### Among crystals of space group P2_1/c, a crystal with the wanted band gap

Out of 11 crystals of space group P2_1/c, we want the one with a band gap of 0.44 eV within 0.10 eV. The band gap comes from r2SCAN calculations in the unnamed code, done candidate by candidate. We did not relax the structures again here. They come from an earlier relaxation with PBEsol.

Each candidate's mean atomic mass is known in advance and given below.

| candidate | mean atomic mass (u) |
|---|---|
| ZrSe2 | 83 |
| SrTiGeO5 | 36 |
| TiSnPb2O6 | 68 |
| HfVO4 | 49 |
| FeAsS | 54 |
| NiPtGe2 | 100 |
| ZrS2 | 52 |
| Ag2Te | 114 |
| WO2 | 72 |
| MgSiO3 | 20 |
| TiO2 | 27 |

A useful guide for crystals of space group P2_1/c: in earlier results, a higher mean atomic mass mostly came with a smaller band gap. We choose candidates with this in mind.

1. The first candidate is MgSiO3. Its band gap comes out as 5.55 eV.
2. Too high. The next candidate is NiPtGe2, with a higher mean atomic mass of 100 u, and it gives 0.00 eV.
3. A linear estimate from the last two results points to a mean atomic mass of about 94 u. The closest remaining candidate is ZrSe2, at 83 u. It gives 0.49 eV.

That is within the tolerance, so this is the crystal we were looking for.